We want the share of In replaced by Sn at which Sc3InB (Pm-3m) has a mean nearest-neighbour distance of 2.5263 Å, to within 0.0010 Å, and we find it with r2SCAN calculations in VASP. Results can be obtained for 0, 33.3, 66.7 and 100 % and nothing in between.

The search opens at 100 %, with a result of 2.5194 Å. The opening run sat at one end of the range of settings, and its value was too low. With only one direction left to explore, we move to 33.3 %, which produces 2.5292 Å. Drawing a straight line through the last two results puts the target near 53 %. We take 66.7 %, the closest setting on offer, and get 2.5226 Å. No setting hits the target. The target of 2.5263 Å lies between the results for 33.3 % and 66.7 %, two neighbouring settings, yet neither comes within the tolerance. The closest is 33.3 %, at 2.5292 Å. A straight line between the two results would reach the target at about 48 %.